## Finding the share of Se replaced by Te that gives GaInSe2 (I4/mcm) a wanted mean nearest-neighbour distance

Our aim is to tune the share of Se replaced by Te until the mean nearest-neighbour distance of GaInSe2 (I4/mcm) equals 2.6895 Å within 0.0100 Å, with every step computed using PET-OMAD-S in UPET. For this question we are restricted to runs at 0, 25, 50, 75 and 100 %.

At 100 %, the initial run gives a value of 2.8302 Å. With the first setting at the end of the range giving a value that is too high, there is only one direction left in which to look. The search therefore continues with 50 %, which yields 2.6906 Å. The result is close enough to the target value of 2.6895 Å to fall within the tolerance, and the search is complete after two runs.